Our task concerns Al2O3 (C2/m). We look for the pressure at which its volume per atom is 9.19 Å³, within 0.02 Å³. The calculations use PBEsol and run in VASP. Keep in mind that only a few settings are available. They are 0, 2.5, 5, 7.5 and 10 GPa.

We begin at 0 GPa. The first run gives 9.43 Å³. The current value is too high. Here the physics helps, since pressure lowers the volume per atom. The next setting is therefore 2.5 GPa. It gives 9.31 Å³.

A straight line through the two latest points crosses the target at roughly 5.0 GPa. So we go to 5 GPa, the nearest setting. This gives 9.20 Å³. That is what we wanted. The target of 9.19 Å³ is reached within the tolerance, and the search ends after three runs.